Finding the biaxial strain in the (0001) plane that gives Si4Ge5Sn (R3m) its target mean nearest-neighbour distance

This memo tracks a search: for Si4Ge5Sn (R3m), what biaxial strain in the (0001) plane brings the mean nearest-neighbour distance to 2.4315 Å within 0.0006 Å? Each run uses MACE-MPA-0 in MACE 0.3.16. For this study, runs are limited to -2, -1, 0, +1 and +2 %, with nothing in between.

At 0 %, the first result is 2.4331 Å. So far the result is too high. We know that stretching a crystal usually moves its atoms apart, so that points to -1 % as the next setting. It gives 2.4316 Å. That result is within the tolerance, which wraps up the search after two runs.